Among 14 crystals of three elements, one is sought whose density is 3.307 g/cm³ within 0.300 g/cm³. Calculations with PBEsol in VASP 6.6.1 are run on one candidate after another. The table below gives the mean atomic mass of each candidate, which is known beforehand.

```
candidate         structure  mean atomic mass (u)
Ca2AuC                 Cmcm                    72
Si3Ge5Pb2              Imm2                    86
TaGeC2               P6_3mc                    69
NaIF2                  R-3m                    47
TlAgI2               I4/mcm                   142
LaRu3Ge2             P6/mmm                    98
Ti3SnTe8                P-4                   107
AlNiRu                 Cmcm                    62
Ga6AsP5               P-4m2                    54
LaNiO3     cubic perovskite                    49
La3Pt3Sb4             I-43d                   149
NaAlO2                Fd-3m                    20
MgTa2O6                Amm2                    54
Ag2HgSi               F-43m                   111
```

The choice is guided by earlier results for crystals of three elements. There, crystals with a higher mean atomic mass mostly had a higher density. The first candidate is LaNiO3. Its density comes out at 7.544 g/cm³. That is too high, so next is a crystal with a lower mean atomic mass. This is NaAlO2, at 20 u, and it gives 2.154 g/cm³. The value falls short, so we pick NaIF2, with a higher mean atomic mass of 47 u. Its result is 3.511 g/cm³. Found it after three runs. The search ends.